## Biaxial strain in the (001) plane required for a chosen band gap in HfTi3O8 (C222)

Using VASP at the HSE06 level, we searched for the biaxial strain in the (001) plane giving HfTi3O8 (C222) a band gap of 3.740 eV, within 0.008 eV. The geometries used here come from an earlier relaxation with PBEsol. The settings open to us are limited to -3, -2, -1 and 0 %.

The first run, at 0 %, gives 3.764 eV.

Starting from an extreme setting gave a value above the target. That leaves only the settings on one side, and -2 % comes next, at 3.682 eV.

Linearly, the target should lie near -0.6 %. The closest setting available is -1 %, and it gives 3.725 eV.

No available setting hits 3.740 eV closely enough. It sits between the values for the neighbouring settings -1 % and 0 %, with -1 % the closer at 3.725 eV. A linear estimate between the two reaches the target at about -0.6 %.